Minimum direct gap search among crystals that contain copper

Goal: a minimum direct gap of 1.20 eV, within 0.03 eV, among 10 crystals that contain copper. Method r2SCAN, program unnamed, one crystal per run.

Candidates with their formation energy, as calculated before:

```
candidate           formation energy (eV/atom)
Be2GaCuS4 (I-42m)                       −0.960
Al3CuP2Se2 (P-4m2)                      −0.745
Mg2AlCuSe4 (I-42m)                      −1.095
MgCu2GeTe4 (I-42m)                      −0.336
NaLiCu2O2 (Immm)                        −1.156
Al2CuAsS2 (I-4m2)                       −0.832
Tl2CuAuO2 (C2/m)                        −0.450
Cu2O (Cmcm)                             −0.395
Mg2GaCuSe4 (I-42m)                      −0.994
LiCu7O4 (C2/m)                          −0.664
```

Among crystals that contain copper, those with a higher formation energy have mostly had a smaller minimum direct gap in earlier results, so the search uses formation energy as a guide.

1. Began with LiCu7O4, which gives 1.13 eV.
2. To bring the result up, Al3CuP2Se2 is calculated next, with a lower formation energy of −0.745 eV/atom. It gives 1.21 eV.

This crystal fits. No further candidates checked.